**TiFe (CsCl type): adjusting biaxial strain in the (001) plane to reach a target mean nearest-neighbour distance**

We look for the biaxial strain in the (001) plane that brings the mean nearest-neighbour distance of TiFe (CsCl type) to 2.5564 Å, within 0.0020 Å, calculating each setting with PBEsol in the unnamed code. Only the settings 0, +1.2, +2.4 and +3.6 % are available, so the search is limited to these values.

Run one is at 0 %. It gives 2.5258 Å. So far the result is too low. We know that stretching a crystal usually moves its atoms apart, so the next run uses +2.4 %. It gives 2.5575 Å. The result matches the target within the tolerance, so we stop here. If exactly 2.5564 Å were needed, interpolation between the runs points to about +2.32 %.